## Search for the pressure that yields a specified change in volume per atom in HfPbSO2 (P4/mmm)

For HfPbSO2 (P4/mmm), the pressure is sought at which a change in volume per atom of -3.2 % is obtained, with a tolerance of 0.4 %. All runs were carried out with PBEsol in CP2K. The set of settings for which runs are possible is limited to 3, 6, 9 and 12 GPa.

At 9 GPa, a value of -6.1 % is obtained. A second run is required because the first value lies below the target and a single point does not indicate the direction. At 12 GPa, -7.8 % is obtained. The last two runs define a straight line that meets the target near 3.9 GPa. The closest setting that can be used is 3 GPa, which gives -2.3 %. Since the results at 3 GPa and 9 GPa bracket the target, an intermediate setting, 6 GPa, is chosen. It yields -4.3 %. The target of -3.2 % lies between the results for 3 GPa and 6 GPa, which are neighbouring settings, but neither result is within the tolerance. The closest is 3 GPa, with -2.3 %. Linear interpolation between the two results reaches the target at about 4.4 GPa.

A complete list of the runs, arranged in the sequence in which they were carried out, is given in the table below.

| pressure (GPa) | change in volume (%) |
|---|---|
| 9 | -6.1 |
| 12 | -7.8 |
| 3 | -2.3 |
| 6 | -4.3 |